The question is at which pressure the volume per atom of K2SeBr6 (Fm-3m) reaches 30.307 Å³, within 0.200 Å³. I answer it with r2SCAN calculations in GPAW. My runs are limited to 0, 1, 2 and 3 GPa.

At 0 GPa the result is 31.963 Å³. The value so far is too high. Since pressure lowers the volume per atom, I moved to 2 GPa, which gave 29.130 Å³. A straight line through the last two runs reaches the target at about 1.2 GPa. The nearest available setting is 1 GPa, which gives 30.312 Å³. This value is acceptable, and I stopped the search.